We looked for a crystal among 9 crystals of four elements whose effective hole mass is 0.427 mₑ, within 0.050 mₑ, calculating one candidate at a time using LDA in SIESTA. Be aware that the structures were not relaxed with the same method. The relaxation was done earlier with PBE. Previous calculations already provide the band gap for all candidates. They are collected in the table.

| candidate | structure | band gap (eV) |
|---|---|---|
| AlGa3InN5 | R3m | 0.91 |
| TaPb2BiO6 | Fm-3m | 0.74 |
| Mg3Cd3TeS5 | P31m | 1.54 |
| Ba2TiSnO6 | P4/mmm | 1.37 |
| AlIn2BN4 | Pm | 0.89 |
| Li2TaAsO6 | R3 | 2.46 |
| KScTi2O6 | Amm2 | 2.41 |
| AlGaInN3 | P3m1 | 0.84 |
| KYZr2O6 | Amm2 | 3.52 |

Earlier results for crystals of four elements show that those with a larger band gap mostly have a larger effective hole mass. This guides the choice of the next candidate.

1. The search begins with TaPb2BiO6, which gives 0.337 mₑ.
2. That is too low, so a crystal with a larger band gap comes next: AlIn2BN4, with a band gap of 0.89 eV. It gives 0.426 mₑ.

This crystal is the one we were looking for, so the search stops here.